We searched for the strain along [0001] under uniaxial stress at which the transverse strain of AlGaW4C2 (P-6m2) equals 0.22 % to within 0.04 %. All runs used PBEsol as implemented in VASP 6.6.1. The accessible settings are restricted to -1, -0.5, +0.5 and +1 %.

We started at −1 % and obtained 0.43 %.

So far the result is too high. It is known that a crystal that is stretched in one direction usually shrinks across it. The search therefore moves to −0.5 %. There the value is 0.21 %.

This lies within the tolerance of the target value. No further runs are needed.